This memo sets out a search for the strain along [001] under uniaxial stress giving ZrTa2Nb3N6 (Cm) a transverse strain of -0.284 % within 0.030 %, using PET-MAD-S 1.6 calculations in UPET. The settings that can be calculated are -1.5, -0.75, +0.75 and +1.5 %. Values in between cannot be run.

A first calculation at -0.75 % yields 0.155 %. It is known that a crystal that is stretched in one direction usually shrinks across it. As the present value is too high, the next run uses +0.75 %, which returns -0.142 %. The last two runs, joined by a straight line, point to about +1.47 %. The run at +1.5 %, the nearest available, gives -0.279 %. That is close enough to the target, and the search stops at this point.